# A chosen band gap sought among crystals of space group Cm

Target: a band gap of 1.3 eV within 0.1 eV, among 12 crystals of space group Cm. Each candidate is calculated in turn with RPBE in GPAW. Crystal structures relaxed with PBE before these calculations. Mean atomic mass, already known, for each candidate:

| candidate | mean atomic mass (u) |
|---|---|
| AlGa2InS6 | 47.4 |
| ZnAlGa3CdO8 | 38.7 |
| Al2CuAg | 56.3 |
| AlGa2InSe6 | 75.5 |
| Ga2In4As3P3 | 76.4 |
| Pt8Si7Ge | 114.4 |
| Ge5Pb3 | 123.1 |
| AlGa2InO6 | 37.7 |
| Mg2Zn2H5F3 | 20.1 |
| YScAlInN4 | 41.5 |
| Ge2Bi2Te5 | 133.5 |
| SiGe2PbS5 | 60.1 |

Previous results for crystals of space group Cm mostly pair a higher mean atomic mass with a smaller band gap, and candidates are chosen accordingly.

Starting with Al2CuAg: band gap 0.0 eV. Since the target is undershot, the next candidate is Mg2Zn2H5F3, whose mean atomic mass is lower at 20.1 u, and it returns 2.6 eV. Above the target, so a higher mean atomic mass is tried next. AlGa2InS6, at 47.4 u, gives 1.3 eV. Done after three runs: AlGa2InS6 reaches 1.3 eV.